**Setting the lattice parameter a of In2SbAs (P-4m2) by adjusting the pressure**

Problem: find the pressure for which the lattice parameter a of In2SbAs (P-4m2) is 4.507 Å, within 0.007 Å. Method: calculations with RPBE, carried out in SIESTA 5.4.2. We are restricted to runs at 0, 1.5, 3 and 4.5 GPa.

Starting at 0 GPa, we obtain 4.613 Å. The value so far is too high. Since pressure usually shortens the lattice parameters, the next setting to try is 3 GPa, which gives 4.509 Å. This meets the target of 4.507 Å within the tolerance, and the search ends.